Tuning the net spin moment per atom of Fe (bcc) by thickness of a film with (001) faces

It is to be determined at which thickness of a film with (001) faces the net spin moment per atom of Fe (bcc) reaches 2.63 μB, within 0.02 μB. This is answered by calculations with PBEsol in FLEUR. The crystal structures used here had been relaxed beforehand with PBE. Only the settings 5.7, 8.5, 11.3 and 14.2 Å are available for runs.

At 14.2 Å, a value of 2.41 μB is obtained in the first run.

Because the first run was placed at the end of the available range and its value was too low, the search is restricted to the settings on one side. The next run uses 11.3 Å, and 2.50 μB is obtained.

The value moved toward the target without reaching it. The setting is therefore advanced further, to 8.5 Å, where 2.62 μB is obtained.

With this result inside the tolerance, the search is complete after three runs.